Which of 9 crystals of 5 elements has an effective electron mass of 0.124 mₑ, within 0.030 mₑ? The effective electron mass is calculated for one candidate at a time, with TASK in GPAW 26.7.0. These calculations start from structures relaxed with a different method, r2SCAN.

For each candidate, earlier calculations provide the band gap. These values are given in the table.

```
candidate       structure  band gap (eV)
Cu4Hg2GeSnS8         Amm2            0.5
Mg3Zn2Cd5Se4S6         P1            2.9
ZrSi2Ge4SnO16          Cm            3.6
Mg2ZnCd2Se2S3          Cm            3.2
CdCuAgSnSe4           I-4            0.4
AlAgSiTeSe3            P1            2.9
GaAuHg2Se3S            Cm            0.5
BaCaScTaO6          F-43m            4.3
BaSrTaAlO6          F-43m            4.7
```

We choose candidates using a trend in earlier results for crystals of 5 elements. In these, the effective electron mass is mostly larger when the band gap is larger.

1. We start with Mg3Zn2Cd5Se4S6, which gives 0.246 mₑ.
2. The result is above the target. The next choice is Cu4Hg2GeSnS8, with a smaller band gap of 0.5 eV. It gives 0.121 mₑ.

The result is close enough to the target of 0.124 mₑ. This crystal is the answer, found after two runs.